We are looking for an elastic constant C33 of 381.2 GPa, within 10.0 GPa, among 13 crystals that contain aluminium. The elastic constant C33 is calculated for one crystal at a time, with SevenNet-0 in SevenNet. Here is the formation energy of each candidate, taken from earlier calculations.

```
candidate    structure  formation energy (eV/atom)
Zr10Al3Sn3       P-62m                      −0.484
MnAl2Ir         P4/mmm                      −0.648
Al2GaInO6        P-6m2                      −2.047
Al3CoNiRh         P3m1                      −0.794
Al2Ru5            R-3m                      −0.214
Al2Ga4Sb3P3      P-4m2                      −0.271
AlGaIn2Se6       P-6m2                      −0.501
Al2TeC             R3m                      −0.009
Al4As3P           P3m1                      −0.525
Al2In4Sb5As       P3m1                      −0.144
Al4InBN6          P3m1                      −0.909
BaAlGaH2O3       P-62c                      −1.701
AlInO3             R32                      −2.226
```

Among crystals that contain aluminium, a higher formation energy has mostly gone with a lower elastic constant C33 in earlier results, which tells us where to look.

The first candidate is Al2Ru5. Its elastic constant C33 comes out as 194.3 GPa.

Being below the target, the result points to a lower formation energy. For Al4InBN6 (formation energy −0.909 eV/atom), the calculation gave 414.4 GPa.

The last two results define a straight line that meets the target at a formation energy of around −0.804 eV/atom. The nearest remaining crystal is Al3CoNiRh (−0.794 eV/atom), which gives 251.0 GPa.

At this point the exercise has a clear outcome. Following the rule, the wanted crystal should have a formation energy from −0.909 eV/atom to −0.794 eV/atom, but no untried candidate lies in that interval. Of the crystals we did compute, Al4InBN6 came nearest, with 414.4 GPa. In all, the search took three runs.